Let's find, for Re2Mo2Se7S (Cm), the strain along [001] under uniaxial stress at which the uniaxial stress is −2.369 GPa, allowing 0.200 GPa either way. The calculations are done with rev-vdW-DF2 in VASP 6.6.1. Our options for the calculation are -1.6, -0.8, +0.8 and +1.6 %. Any answer has to be one of these.

Starting with −0.8 %, the result is −1.147 GPa.

So far the result is too high. We know that more stretching needs more tensile stress. That points us to −1.6 %, which comes out at −2.276 GPa. Close enough to −2.369 GPa, and the search ends after two runs.